### An ionisation energy target and a screen of films with (010) faces that contain phosphorus

To find a crystal among 11 films with (010) faces that contain phosphorus with an ionisation energy of 5.142 eV (within 0.040 eV), I calculated candidates one at a time using r2SCAN in VASP 6.6.1.

From earlier calculations, the mean nearest-neighbour distance of each candidate is already known:

```
candidate           crystal structure    film  mean nearest-neighbour distance (Å)
Al3Ga2P5(010)                      Cm   3.9 Å                                 2.28
In3SbP2(010)                     Imm2  12.9 Å                                 2.59
In4AsP3(010)                       Cm   8.4 Å                                 2.53
Al3Ga3Sb2As3P(010)                 Cm  18.4 Å                                 2.45
TaNbP2(010)                        Pc   9.4 Å                                 2.47
Ga3InAs2P2(010)                    Cm  10.0 Å                                 2.39
OsP2(010)                        Pnnm  17.7 Å                                 2.26
Al4GaAsP4(010)                     Cm   5.8 Å                                 2.34
Ga6As5P(010)                       Cm   6.0 Å                                 2.41
Al5SbAs2P2(010)                  Imm2   6.0 Å                                 2.42
Al5SbAs3P(010)                     Cm   4.1 Å                                 2.37
```

The choice is guided by a trend seen in earlier results for films with (010) faces that contain phosphorus: a larger mean nearest-neighbour distance mostly goes with a lower ionisation energy. For TaNbP2(010), the first candidate, the calculation gives 4.017 eV. Too low. Moving to a smaller mean nearest-neighbour distance, the next candidate is Al3Ga2P5(010) at 2.28 Å, giving 6.138 eV. Drawing a straight line through the last two points, the target sits near a mean nearest-neighbour distance of 2.37 Å. The closest remaining candidate is Al5SbAs3P(010) at 2.37 Å, which gives 5.889 eV. With the last result too high, Al3Ga3Sb2As3P(010) follows (mean nearest-neighbour distance 2.45 Å, which is larger), and it gives 5.146 eV. Done: Al3Ga3Sb2As3P(010) gives 5.146 eV, close enough to 5.142 eV, after four runs.